The task is to find the strain along [001] under uniaxial stress at which the band gap of CaF2 (fluorite) reaches 9.459 eV, within 0.004 eV. HSE06@PBE calculations in GPAW provide the answer. We relax all structures with PBEsol before these calculations. The setup permits calculations at 0, +0.5, +1 and +1.5 % and at no other settings.

Starting at 0 %, the result is 9.481 eV. The search opens at the extreme end of the range, and the result there is too high. That leaves settings on one side only. We run +0.5 % next and obtain 9.459 eV. This lies within the tolerance around the target of 9.459 eV, so the search stops after two runs.